Band gap of Cd5Se2S3 (R3m) as a function of strain along [0001] under uniaxial stress

Target: a band gap of 1.09 eV ± 0.01 eV for Cd5Se2S3 (R3m), by adjusting the strain along [0001] under uniaxial stress. Calculations: SCAN, VASP. Structures come from an earlier relaxation with PBEsol. Only the settings -0.75, 0, +0.75 and +1.5 % are available for runs.

We start at 0 % and obtain 1.06 eV. That is too low, and one run does not show which way to go, so a second run is made at +1.5 %. It gives 1.00 eV. A linear estimate from the last two points puts the target near -0.75 %. We run at -0.75 %, the closest setting, and get 1.09 eV. This meets the target of 1.09 eV within tolerance, and the search ends after three runs in total.

For reference, the runs described above are listed here in order of execution.

\begin{tabular}{lr}
\hline
strain (\%) & band gap (eV) \\
\hline
0 & 1.06 \\
1.5 & 1.00 \\
-0.75 & 1.09 \\
\hline
\end{tabular}